CoPt3Si3Ge (Pm): finding the biaxial strain in the (010) plane that gives the wanted strain normal to the plane

Runs with r2SCAN+rVV10 in VASP are used to pin down the biaxial strain in the (010) plane at which the strain normal to the plane of CoPt3Si3Ge (Pm) equals −2.2 %, to within 0.2 %. Runs can only be done at -2, -1, +1 and +2 %. Nothing in between is available.

First run at +1 %: −1.1 %.

Because a crystal that is stretched in a plane usually gets thinner across it, and the current value is too high, +2 % is the setting to try next. It gives −2.2 %. +2 % gives −2.2 %, close enough to −2.2 %. Search closed after two runs.